# Which of the crystals that contain aluminium has the desired mean nearest-neighbour distance?

Among 12 crystals that contain aluminium, I looked for one with a mean nearest-neighbour distance of 2.55 Å (within 0.03 Å), calculating candidates one by one with r2SCAN+rVV10 in the unnamed code. Each candidate's mean atomic mass, which was available beforehand, is given below.

\begin{tabular}{lr}
\hline
candidate & mean atomic mass (u) \\
\hline
AlGa2InO6 (R3) & 37.7 \\
NbAlRh2 (P4/mmm) & 81.4 \\
Al5CoPd3 (Imm2) & 57.0 \\
AlNi2 (P-3m1) & 48.1 \\
Mn2AlCo (F-43m) & 48.9 \\
ScZn2Al2InO8 (C2/m) & 33.7 \\
Nb2AlN (P6\_3/mmc) & 56.7 \\
Al3SbAsP (Imm2) & 51.4 \\
Al2B4AsN5 (Cm) & 20.2 \\
AlRu (CsCl type) & 64.0 \\
MnAl (P4/mmm) & 41.0 \\
AlBPN (Amm2) & 20.7 \\
\hline
\end{tabular}

As a guide, earlier results for crystals that contain aluminium suggest that a higher mean atomic mass usually goes with a larger mean nearest-neighbour distance, and candidates are chosen on that basis.

For the first candidate, Al5CoPd3, the mean nearest-neighbour distance comes out as 2.50 Å. Since the result is below the target, I chose a crystal with a higher mean atomic mass, namely AlRu (64.0 u), which gave 2.58 Å. That matches the target of 2.55 Å, so this crystal is the one looked for.